Minimum direct gap of Al2SeS (R3m) as a function of number of layers

The task is to determine the number of layers that brings the minimum direct gap of Al2SeS (R3m) to 2.452 eV, allowing a deviation of 0.010 eV. Each run is a PBEsol+D3 calculation in GPAW 26.7.0. Consider only 1, 2, 3 and 4 layers, since runs at any other setting are not possible here.

At 4 layers, the calculation yields 2.342 eV. The first value is too low, and it was obtained at an end of the range. Only one direction is left. Setting 2 layers gives 2.456 eV. The tolerance is satisfied, and the search is complete.